To identify which of 8 point defects in crystals that contain phosphorus has a substitution energy of 1.8 eV within 0.1 eV, we calculate the candidates one at a time with PBEsol in CP2K 2026.2.

Earlier calculations provide the distance to the site's neighbours for every candidate, as the following table shows.

```
candidate	crystal structure	defect	mean distance to neighbours (Å)
ZnSnP2	I-42d	Lu-doped, cell of 40 atoms	2.621
CaCuP	P6_3/mmc	Si-doped, cell of 24 atoms	2.326
InP	zinc blende	Lu-doped, cell of 32 atoms	2.624
As3P	R-3m	Si-doped, cell of 32 atoms	2.479
GaIn4SbP4	R3m	Se-doped, cell of 30 atoms	2.700
AlIn3P4	P-43m	Si-doped, cell of 32 atoms	2.315
AlIn2AsP2	P3m1	Si-doped, cell of 24 atoms	2.555
TaP	I4_1md	V-doped, cell of 36 atoms	2.459
```

We rely on earlier results for point defects in crystals that contain phosphorus, in which a larger distance to the site's neighbours mostly accompanies a lower substitution energy, to select among the candidates.

For Lu-doped InP, the first candidate, we obtain a substitution energy of −1.2 eV. The value falls short of the target, and we choose Si-doped AlIn3P4, whose distance to the site's neighbours is smaller at 2.315 Å. It gives 1.8 eV. This crystal therefore matches the target of 1.8 eV, and the search stops after two runs.